Take 8 crystals of space group R-3. We look for a density of 4.99 g/cm³, with a tolerance of 0.08 g/cm³. We calculate one crystal after another with r2SCAN+D3(BJ) in VASP 6.6.1.

Each candidate comes with a known mean atomic mass. The table shows these values.

```
candidate	mean atomic mass (u)
Ge2H2O3	27.9
SiSbTe3	106.5
SbI3	125.6
BiI3	147.4
PI3	102.9
AsI3	113.9
SiSbS3	49.2
Se	79.0
```

Earlier results give us a hint for crystals of space group R-3. Those with a higher mean atomic mass mostly have a higher density as well. We let this guide the choice.

We calculate Ge2H2O3 first and get 3.58 g/cm³.

The result is too low, so the next mean atomic mass should be higher. PI3 has 102.9 u. It gives 4.32 g/cm³.

That is too low. So we want a crystal whose mean atomic mass is higher. We take BiI3, with a mean atomic mass of 147.4 u. It gives 5.62 g/cm³.

A linear estimate from the last two points says the mean atomic mass should be about 125.8 u. The closest remaining candidate is SbI3, with 125.6 u. Its result is 5.01 g/cm³.

This is close enough to 4.99 g/cm³. So this crystal is the one we wanted.